Which pressure gives CoNi2RuSi8 (R-3m) the wanted mean nearest-neighbour distance

At which pressure does the mean nearest-neighbour distance of CoNi2RuSi8 (R-3m) reach 2.301 Å, within 0.002 Å? PBEsol calculations in CP2K 2026.2 answer this. No setting other than 0, 3, 6, 9 and 12 GPa can be run.

Starting at 0 GPa, the value is 2.328 Å. The value so far is too high. Since pressure usually brings the atoms closer together, the next run uses 3 GPa, which gives 2.314 Å. A straight line through the last two runs reaches the target at about 5.8 GPa. The nearest available setting, 6 GPa, gives 2.302 Å. The value falls within the tolerance, and no further runs are needed.